# Selection from crystals that contain arsenic by minimum direct gap

Calculations with HSE06 in VASP 6.6.1 were performed for one candidate at a time, to identify which of 12 crystals that contain arsenic has a minimum direct gap of 2.062 eV within 0.100 eV. All crystal structures were relaxed beforehand with PBE.

The following table lists the known mean atomic mass of each candidate.

```
candidate  structure  mean atomic mass (u)
LiScAs2O7         C2                 28.52
In3AsP2         P3m1                 80.22
GaAlAs2         P3m1                 61.64
Al4AsP3        P-4m2                 34.47
GaInSbAs         R3m                 95.31
AlGa2AsP2       P3m1                 50.55
GaIn4AsP4       Imm2                 72.78
K4BeAsP          R3m                 38.76
Mg2AsF           R3m                 35.63
AlBSbAs         P3m1                 58.62
In8As7P           Pm                 92.12
Al2AsP           R3m                 39.96
```

Among crystals that contain arsenic, a higher mean atomic mass has mostly gone with a smaller minimum direct gap in earlier results, and the selection was made accordingly.

The search starts with LiScAs2O7, which gives 5.428 eV. The result is too high. The next candidate, In8As7P, has a higher mean atomic mass (92.12 u) and gives 0.267 eV. Connecting the last two results by a straight line gives a mean atomic mass of about 70.00 u for the target. The next candidate, GaIn4AsP4 (72.78 u), gives 1.054 eV. A straight line through the last two points reaches the target at a mean atomic mass of about 48.01 u. Among the candidates not yet calculated, AlGa2AsP2 (50.55 u) is closest and yields 2.058 eV. This crystal meets the criterion, and the search stops here.